The aim is a mean nearest-neighbour distance of 1.9043 Å, within 0.0300 Å, among 13 crystals of two elements. Each candidate gets its own PET-OMat-S calculation in UPET. Below, each candidate with its mean atomic mass, which is known beforehand.

<table>
<tr><th>candidate</th><th>structure</th><th>mean atomic mass (u)</th></tr>
<tr><td>Cr7W6</td><td>R-3m</td><td>112.85</td></tr>
<tr><td>LaNi2</td><td>cubic Laves</td><td>85.43</td></tr>
<tr><td>CoCu8</td><td>I4/mmm</td><td>63.03</td></tr>
<tr><td>FePt9</td><td>P-6m2</td><td>181.16</td></tr>
<tr><td>ZrS2</td><td>fluorite</td><td>51.78</td></tr>
<tr><td>Si5C2</td><td>Imma</td><td>23.49</td></tr>
<tr><td>Ni3Pd</td><td>R-3m</td><td>70.62</td></tr>
<tr><td>ScNi3</td><td>Cu3Au type</td><td>55.26</td></tr>
<tr><td>Ru3Mo</td><td>Imm2</td><td>99.79</td></tr>
<tr><td>NiB</td><td>NiAs type</td><td>34.75</td></tr>
<tr><td>GaCo</td><td>R-3m</td><td>64.33</td></tr>
<tr><td>Ni3Si2</td><td>P-6m2</td><td>46.45</td></tr>
<tr><td>TaW4</td><td>C2/m</td><td>183.26</td></tr>
</table>

Earlier results for crystals of two elements show that those with a higher mean atomic mass mostly have a larger mean nearest-neighbour distance. This guides the choice among the candidates.

First candidate: ScNi3, with a mean nearest-neighbour distance of 2.6172 Å.

With the value too high, Si5C2 comes next for its lower mean atomic mass of 23.49 u, and it gives 1.8860 Å.

Close enough to 1.9043 Å. This crystal is the one, found after two runs.